Using SevenNet with SevenNet-0+D3(BJ), we search for the biaxial strain in the (010) plane that brings the in-plane stress of Hf3Se2S4 (Cm) to −0.486 GPa within 0.090 GPa. Calculations are available only at -1, -0.5, +0.5 and +1 %.

Starting from +0.5 %, the calculation gives 0.443 GPa.
The value obtained so far is too high. It is known that more stretching needs more tensile stress, so the search moves to −1 % and obtains −0.988 GPa.
Drawing a straight line through the last two results points to about −0.47 %. The run at −0.5 %, closest to this, gives −0.478 GPa.
This value falls inside the tolerance, which concludes the search.